A crystal with an effective hole mass of 1.3 mₑ (tolerance 0.1 mₑ) is sought among 12 crystals of four elements. Each candidate is calculated in turn, using r2SCAN in the unnamed code.

Values of band gap for the candidates are known from earlier calculations and are given in the following table.

```
candidate             band gap (eV)
AlInBP3 (Cm)                  0.865
NbCu3Se3S (R3m)               1.566
In2Cu2Te3S (C2)               0.400
MgZn2Hg2Te5 (I-4m2)           0.733
LaScAl2O6 (P-3m1)             4.003
InSb2BrO4 (P4/mmm)            1.375
NaLiCu2Se2 (Immm)             1.216
Cs2Sn2Br5Cl (Pmc2_1)          2.840
AlB5As2P4 (Cm)                0.985
Cs2Pb2Br3Cl3 (Pmm2)           2.228
Cd5HgTe4Se2 (P3m1)            0.412
Na2Mg2SbP (Cm)                0.845
```

In earlier results for crystals of four elements, the effective hole mass is mostly larger where the band gap is larger. This was taken as a guide for the search among crystals of four elements.

The first candidate is AlInBP3. Its effective hole mass comes out as 0.3 mₑ.

Since the result is too low, Cs2Sn2Br5Cl follows, its band gap being larger at 2.840 eV. It gives 1.3 mₑ.

This crystal is the one sought, and the search ends here.